**Finding a crystal with a chosen ionisation energy among single layers**

The goal is an ionisation energy of 6.4 eV, within 0.1 eV, found among 10 single layers. The ionisation energy of each candidate is calculated in turn with HSE06 in VASP. All structures had been relaxed with PBEsol before these calculations.

For reference, the table below gives the band gap of the candidates, taken from earlier calculations.

| candidate | band gap (eV) |
|---|---|
| AlClO | 7.5 |
| GaCl3 | 5.5 |
| BAs | 1.2 |
| AgSbBr4 | 2.4 |
| ZrHfSn2N4Cl4 | 2.6 |
| LiBiCl4 | 3.9 |
| Sn4TeSe4S3 | 1.4 |
| CrAlBr6 | 3.3 |
| Sb2BrClO2 | 2.7 |
| Na2ReI6 | 2.4 |

We can use a trend seen before in single layers: a larger band gap mostly comes with a higher ionisation energy. It points to the next candidate. We start with GaCl3 and get 8.9 eV. The result is too high. We move to Sn4TeSe4S3, whose band gap is smaller at 1.4 eV, and get 6.4 eV. This is the one. No further candidates are needed.